Among 8 crystals that contain indium, we look for one whose shear modulus equals 56 GPa within 3 GPa. SevenNet 0.13.0 calculates the shear modulus at the SevenNet-l3i5 level for one candidate at a time. The table below lists the formation energy of each candidate from earlier calculations.

```
candidate         structure  formation energy (eV/atom)
InSb            zinc blende                       -0.11
Sc4AlGa3In2N10           Cm                       -0.81
ScAlGa2In2N6             Cm                       -0.61
InCu2N                 R-3m                        0.55
Ga4InAs5               Imm2                       -0.32
ScAl2InO6             P-3m1                       -2.77
GaInBiAs               P3m1                       -0.03
GaInN2                 P3m1                       -0.16
```

Earlier results for crystals that contain indium show that a higher formation energy mostly goes with a lower shear modulus. This guides the choice of the next candidate.

The first candidate is Ga4InAs5, with a shear modulus of 28 GPa. To raise the value, we pick a crystal with a lower formation energy, Sc4AlGa3In2N10 at -0.81 eV/atom. It gives 81 GPa. From the last two results, a linear estimate gives a formation energy of about -0.58 eV/atom. The closest candidate left is ScAlGa2In2N6 (-0.61 eV/atom), which gives 61 GPa. After three runs, the search stops with no hit. The rule that guides it points to a formation energy from -0.61 eV/atom to -0.32 eV/atom, and the remaining candidates all lie outside that window. ScAlGa2In2N6 comes closest, with 61 GPa.